Which of the crystals that contain gallium has the wanted effective hole mass

Aim: among 10 crystals that contain gallium, find one with an effective hole mass of 0.15 mₑ, within 0.02 mₑ. Candidates are calculated one by one with GLLB-SC in GPAW. Crystal structures were relaxed with PBE before these calculations.

Values of band gap for the candidates come from earlier calculations and are given below.

```
candidate  structure  band gap (eV)
Al2GaP3           Cc            2.8
Ga3AlN4           Pc            3.7
AlGa6InP8         Pm            2.3
AlGa2As3        Imm2            1.4
Ga6P5N          C222            1.5
YAl3Ga2N6       P3m1            3.4
AlGaAsP          R3m            1.9
GaAlP2           R3m            2.7
Ga2AsP           R3m            1.4
ScGaIn2N4       P3m1            1.7
```

For crystals that contain gallium, earlier results link a larger band gap with a larger effective hole mass in most cases. That trend steers the choice of candidate.

The first candidate is Ga6P5N, with an effective hole mass of 0.26 mₑ. That is too high, so next comes a crystal with a smaller band gap: AlGa2As3, at 1.4 eV. It gives 0.15 mₑ. The crystal matches the target of 0.15 mₑ, so no further crystals need checking.